**Finding the pressure that gives AlBPN (P-6m2) the right density**

Calculations with PBE+D3(BJ) in VASP are used to track down the pressure at which the density of AlBPN (P-6m2) comes to 2.383 g/cm³, allowing a margin of 0.010 g/cm³. Runs are available at 0, 1, 2 and 4 GPa and at no other settings.

To begin with, a run at 0 GPa gives 2.297 g/cm³. It is known that pressure raises the density. Since the value found so far is too low, the search shifts accordingly to 2 GPa, where the result is 2.458 g/cm³. A linear estimate from the last two runs points to roughly 1.1 GPa, so the next run uses the nearest available setting, 1 GPa, and yields 2.386 g/cm³. That is within the tolerance, so the search ends there, after three runs.

Gathered in one place, the runs look like this, listed from first to last.

| pressure (GPa) | density (g/cm³) |
|---|---|
| 0 | 2.297 |
| 2 | 2.458 |
| 1 | 2.386 |